Target minimum direct gap of Rb2S (antifluorite) and the corresponding biaxial strain in the (001) plane

Calculations with r2SCAN in VASP 6.6.1 were used to find the biaxial strain in the (001) plane at which Rb2S (antifluorite) attains a minimum direct gap of 2.804 eV, within 0.005 eV. Results can be obtained at -3, -2, -1 and 0 %, and at no other settings.

At 0 %, the first calculation yielded 2.731 eV. Since the first run, at the outermost setting, gave too low a value, only one direction was left open. Accordingly, -1 % was examined next, and 2.767 eV was obtained. According to a straight line through the two latest results, the target lies at about -2.0 %. At -2 %, the nearest possible setting, 2.803 eV was obtained. This meets the target of 2.804 eV: at -2 %, 2.803 eV is obtained. The search required three runs.